**Selection among crystals of space group C2 that contain oxygen by band gap**

Candidates: 13 crystals of space group C2 that contain oxygen. The band gap of each is calculated in turn with r2SCAN in VASP until one reaches 2.37 eV within 0.10 eV. The geometries used here come from an earlier relaxation with PBE.

The mean atomic mass of each candidate is already known and is listed below.

```
candidate   mean atomic mass (u)
Li4ZrPbO6                   35.2
YScSi2O7                    27.5
ZrSi2O6                     27.0
ScInGe2O7                   37.9
Si2CO6                      18.2
Ge2CO6                      28.1
Sn2CO6                      38.4
Li4NbSbO6                   28.2
Lu2TaNbO8                   62.6
LiTaNbAgO6                  48.5
CdSi2GeO7                   32.1
GeCO4                       24.8
TiWBi2O8                    64.8
```

Guide for crystals of space group C2 that contain oxygen: a higher mean atomic mass mostly means a smaller band gap, according to earlier results.

The first candidate is Si2CO6, with a band gap of 6.81 eV.

Since the value exceeds the target, TiWBi2O8 is chosen next for its higher mean atomic mass of 64.8 u. Result: 2.40 eV.

This is the crystal sought, and the search ends.